The task in this entry is to find, among 12 crystals that contain sulfur, one whose longitudinal speed of sound is 4.6 km/s within 0.1 km/s. Each candidate is calculated separately with PBEsol in Quantum ESPRESSO 7.5. From earlier calculations, the candidates have the volumes per atom shown here.

| candidate | structure | volume per atom (Å³) |
|---|---|---|
| K2S | antifluorite | 32.543 |
| MgHgS2 | P3m1 | 23.980 |
| Cd2SeS | P-4m2 | 26.477 |
| Zn3HgS4 | P-43m | 20.579 |
| Zn2CdHgS4 | R3m | 22.026 |
| GeS2 | P3_121 | 22.537 |
| Cs4SeS4 | P-43m | 36.557 |
| Ba4SeS3 | Pm-3m | 32.770 |
| Na2MgSeS | I2_12_12_1 | 26.191 |
| Ca4S3O | Pm-3m | 20.485 |
| CdZnS2 | P3m1 | 21.889 |
| TiS | WC type | 14.300 |

I choose candidates with the help of earlier results for crystals that contain sulfur: in these, the volume per atom and the longitudinal speed of sound mostly move in opposite directions, so a larger volume per atom points to a lower longitudinal speed of sound. Ba4SeS3 comes first and gives 4.1 km/s. Since the result lies below the target, I choose a candidate with a smaller volume per atom. It is K2S (32.543 Å³), and the result is 4.3 km/s. The result stays under the target, so the next candidate should have a smaller volume per atom. For Cd2SeS, with 26.477 Å³, I get 3.9 km/s. The result for Cd2SeS moved away from the target, against the rule of thumb, so volume per atom is not all that counts. I continue the search. Since the result lies below the target, I choose a candidate with a smaller volume per atom. It is MgHgS2 (23.980 Å³), and the result is 4.0 km/s. The value falls short of the target. Next comes CdZnS2, with a smaller volume per atom of 21.889 Å³, and it gives 4.6 km/s. So this is the crystal the search was meant to find.